**Finding the biaxial strain in the (001) plane at which HfSi5N8 (I-4) reaches the wanted mean nearest-neighbour distance**

We want to know at which biaxial strain in the (001) plane the mean nearest-neighbour distance of HfSi5N8 (I-4) comes to 1.7537 Å, give or take 0.0006 Å. The calculations were done with SCAN+rVV10 in VASP 6.6.1. I should say that runs are possible at 0, +1, +2 and +3 % and at nothing in between.

At 0 %, the first calculation gave 1.7497 Å.

The value so far is too low. Since stretching a crystal usually moves its atoms apart, the next setting belongs on the side that corrects this, so I tried +2 %, which gives 1.7574 Å.

A straight line through the last two runs reaches the target at about +1.0 %. The nearest setting available is +1 %, which gave 1.7534 Å.

This result is close enough to 1.7537 Å, so no further runs are needed. The search took three runs in total.